At which biaxial strain in the (001) plane does the volume per atom of TaW2 (Fmmm) come to 16.72 Å³, within 0.02 Å³? Calculations with r2SCAN in the unnamed plane-wave code are used to answer this. Calculations are available only at the following settings: -0.75, 0, +0.75 and +1.5 %.

Starting at 0 %, the result is 16.46 Å³. Because stretching a crystal usually gives it more volume, a value that is too low points the search towards +0.75 %, where the result is 16.59 Å³. On a straight line through the two latest runs, the target falls at about +1.50 %. At +1.5 %, the nearest setting, the value is 16.72 Å³. This value is acceptable, being within the tolerance, and the search concludes with three runs in all.